This search looks for the biaxial strain in the (001) plane that gives BiSbTe3 (P2_1/m) an in-plane stress of -0.44 GPa, with a tolerance of 0.06 GPa. All runs use MACE-MPA-0+D3(BJ) in MACE. The available settings are limited to -1, -0.5, +0.5 and +1 %.

The search starts at -0.5 %, which gives -0.27 GPa. It is known that more stretching needs more tensile stress. The value so far being too high, -1 % was chosen next and gave -0.55 GPa. Settings -1 % and -0.5 % are neighbours, and the target of -0.44 GPa lies between their results. Neither result falls within the tolerance. The closest is -1 %, with -0.55 GPa. A linear interpolation between the two reaches the target at about -0.80 %.